Using SIESTA 5.4.2 with WC, we calculate the minimum direct gap of 9 crystals that contain magnesium, one at a time, looking for a value of 2.09 eV within 0.10 eV.

From previous calculations we already know the mean nearest-neighbour distance of each candidate. These values are collected in the following table.

```json
[
  {"candidate": "MgZn2N2", "structure": "P-3m1", "mean nearest-neighbour distance (Å)": 2.0896},
  {"candidate": "MgPb2Br6", "structure": "P-3m1", "mean nearest-neighbour distance (Å)": 2.9326},
  {"candidate": "Mg2SiGeO6", "structure": "C2/m", "mean nearest-neighbour distance (Å)": 1.8886},
  {"candidate": "Mg3ZnTe4", "structure": "P-43m", "mean nearest-neighbour distance (Å)": 2.7008},
  {"candidate": "MgScNO", "structure": "P4/mmm", "mean nearest-neighbour distance (Å)": 2.1932},
  {"candidate": "MgCO3", "structure": "R-3c", "mean nearest-neighbour distance (Å)": 1.4625},
  {"candidate": "MgTiO3", "structure": "R-3", "mean nearest-neighbour distance (Å)": 1.9052},
  {"candidate": "Mg3ZnO4", "structure": "Pmmm", "mean nearest-neighbour distance (Å)": 2.1143},
  {"candidate": "MgZnO2", "structure": "R3m", "mean nearest-neighbour distance (Å)": 1.9758}
]
```

Earlier results for crystals that contain magnesium show that those with a larger mean nearest-neighbour distance mostly have a smaller minimum direct gap, and we use this to guide the choice.

1. Our first candidate, Mg3ZnO4, gives 3.43 eV.
2. Too high. A larger mean nearest-neighbour distance should help, so Mg3ZnTe4 is next, with a mean nearest-neighbour distance of 2.7008 Å. It gives 2.06 eV.

That matches the target of 2.09 eV within the tolerance, and the search is complete after two runs.